This workflow searches for the biaxial strain in the (001) plane that brings the mean nearest-neighbour distance of TiMoS4 (P2/m) to 2.4251 Å (tolerance 0.0010 Å). Each run is a PBE+D3(BJ) calculation in VASP. Calculations can be carried out only at 0, +1, +2 and +3 %, so any answer is restricted to these settings.

A first calculation at 0 % returns 2.4040 Å.

At this point the result is too low. It is known that stretching a crystal usually moves its atoms apart, so the search moves to +2 %, obtaining 2.4175 Å.

A linear estimate from the last two results puts the target at roughly +3.1 %, so the next run is at +3 %. It gives 2.4246 Å.

The result is close enough to 2.4251 Å, and the search stops here after three runs.